Target band gap among crystals of space group P4_2/mnm

Which of 10 crystals of space group P4_2/mnm has a band gap of 3.9 eV, to within 0.2 eV? Calculations with LDA in GPAW 26.7.0, one candidate at a time, answer this. For the structures, we used geometries relaxed with r2SCAN.

We already have the mean atomic mass for all the candidates. It is given in the table below.

| candidate | mean atomic mass (u) |
|---|---|
| SiO2 | 20.03 |
| V2MoS6 | 43.35 |
| Ga3Fe | 66.25 |
| Ga3Os | 99.85 |
| HfNi4As2 | 80.44 |
| BeO | 12.51 |
| MgO | 20.15 |
| Fe2TeS6 | 47.96 |
| Ga3Ru | 77.56 |
| ZnO | 40.69 |

Previous results for crystals of space group P4_2/mnm point to a trend: a higher mean atomic mass mostly comes with a smaller band gap. The search follows this trend.

The first candidate is Ga3Fe, and its band gap comes out as 0.4 eV. The result is too low. Choosing a lower mean atomic mass, we take MgO, whose mean atomic mass is 20.15 u, and get 3.4 eV. Since the value is too low, a crystal with a lower mean atomic mass comes next. That is BeO, at 12.51 u, and it yields 7.2 eV. The last two results, taken on a straight line, reach the target at a mean atomic mass of approximately 19.14 u. The candidate closest to this value is SiO2 (20.03 u), for which the result is 5.5 eV. Across four runs, nothing turned up. The results and the search rule together point to a mean atomic mass somewhere between 20.03 u and 20.15 u, and no remaining candidate has a value there. Of those calculated, MgO came closest, with 3.4 eV.